Screening of films that contain gallium for a chosen surface energy

Among 11 films that contain gallium, we search for one with a surface energy of 0.190 J/m² within 0.040 J/m². Candidates are computed one by one using SevenNet-l3i5 in SevenNet.

Earlier calculations give the mean nearest-neighbour distance of each candidate, as listed below.

```
candidate          crystal structure    film  mean nearest-neighbour distance (Å)
GaCo2As(001)                    P2_1   9.4 Å                                 2.34
Ga4SbAs3(010)                     Cm  10.2 Å                                 2.48
GaIn2Te2Se(11-20)               P3m1   6.3 Å                                 2.78
Mn2GaB(010)                   Pmn2_1   6.5 Å                                 2.05
AlGaIn2As4(010)                   Cm   6.2 Å                                 2.52
Li4Mg2GaAu(11-20)                R3m  11.5 Å                                 2.73
Al2Ga3As4P(11-20)                R3m   4.0 Å                                 2.39
GaAgSe2(110)                   I-42d   8.4 Å                                 2.45
GaInSbP(11-20)                  P3m1   4.3 Å                                 2.46
AlGaInN3(100)                   P2_1   9.8 Å                                 1.94
GaInSbN(11-20)                   R3m   5.8 Å                                 2.15
```

Earlier results for films that contain gallium indicate that those with a larger mean nearest-neighbour distance mostly have a lower surface energy, which is used to guide the search.

The calculation for Al2Ga3As4P(11-20) comes first and returns 0.521 J/m². A larger mean nearest-neighbour distance is needed, and AlGaIn2As4(010) (2.52 Å) is calculated next, returning 0.519 J/m². Next is Li4Mg2GaAu(11-20), whose mean nearest-neighbour distance of 2.73 Å is larger. Its result is 0.492 J/m². Since the value is too high, GaIn2Te2Se(11-20) is tried next, having a larger mean nearest-neighbour distance of 2.78 Å. It yields 0.192 J/m². GaIn2Te2Se(11-20) meets the target with 0.192 J/m², after four runs.